At which biaxial strain in the (100) plane does the mean nearest-neighbour distance of Hf2SiSnO8 (I-4m2) reach 1.8430 Å, within 0.0009 Å? Calculations with r2SCAN+D3(BJ)-ATM in the unnamed code are used to answer this. Calculations are available at 0, +1.5, +3 and +4.5 % and at no other settings.

The first run, at 0 %, gives 1.8314 Å. With the current result too low, the next step follows from the fact that stretching a crystal usually moves its atoms apart. That step is +3 %, and its value is 1.8430 Å. That is close enough to the target of 1.8430 Å, so no further run is needed.